The question considered here is at which pressure the lattice parameter a of NiS (NiAs type) reaches 3.368 Å, to within 0.006 Å. It is answered by calculations with r2SCAN in the unnamed plane-wave code. Only the settings 0, 5, 10 and 15 GPa are accessible to calculation.

Starting at 10 GPa, one obtains 3.350 Å.

At this stage the result is too low. It is known that pressure usually shortens the lattice parameters, and the search therefore moves to 5 GPa, where the value is 3.380 Å.

For the neighbouring settings 5 GPa and 10 GPa, the results lie on either side of the target of 3.368 Å. Neither is close enough to it. A linear estimate puts the target at about 7.0 GPa, and the closest of the available settings is 5 GPa, which gives 3.380 Å.